Screening the mean nearest-neighbour distance of crystals that contain lanthanum

To find a crystal with a mean nearest-neighbour distance of 2.2366 Å within 0.0400 Å among 12 crystals that contain lanthanum, candidates are calculated one after another with PET-OMat-S in UPET. The search can draw on the mean atomic mass, which is known for every candidate:

\begin{tabular}{lrr}
\hline
candidate & structure & mean atomic mass (u) \\
\hline
RbSrLaWO6 & F-43m & 59 \\
LaFe2SbO6 & R3 & 47 \\
LaFeRu2O6 & R3 & 49 \\
La2FeRuSi2 & P-4m2 & 82 \\
LaGaNi4 & P-6m2 & 74 \\
NaLaVO4 & I4mm & 40 \\
La2MnSb4 & P-4m2 & 117 \\
NaLaSn2S6 & P4/mmm & 59 \\
La2Mn2N3Cl3 & P-6m2 & 54 \\
LaInPb & I4\_1md & 154 \\
LaSb2 & Cmce & 127 \\
La3LuO6 & Pm & 69 \\
\hline
\end{tabular}

The choice is guided by earlier results for crystals that contain lanthanum: in these, a higher mean atomic mass mostly comes with a larger mean nearest-neighbour distance. For LaFe2SbO6, the first candidate, the result is 2.0602 Å. A value that is too low calls for a higher mean atomic mass, so RbSrLaWO6, whose mean atomic mass is 59 u, is calculated next, giving 2.2202 Å. This crystal is the one sought, which ends the search after two runs.